This section looks at the volume per atom of Na3BrCl2 (P-6m2). We look for the biaxial strain in the (0001) plane where it equals 22.49 Å³, within 0.10 Å³. All runs use PBEsol in the unnamed plane-wave code. Only the following settings are possible for the runs: -3, -1.5, 0, +1.5 and +3 %.

At 0 %, the first run gives 23.59 Å³. The result was too high, so the setting had to change. From physics, stretching a crystal usually gives it more volume. This points to -1.5 %, which gave 23.04 Å³. A linear estimate from the last two runs gives about -3.0 %. The closest setting we have is -3 %. The run there gives 22.50 Å³. So the target of 22.49 Å³ is met within the tolerance. It took three runs.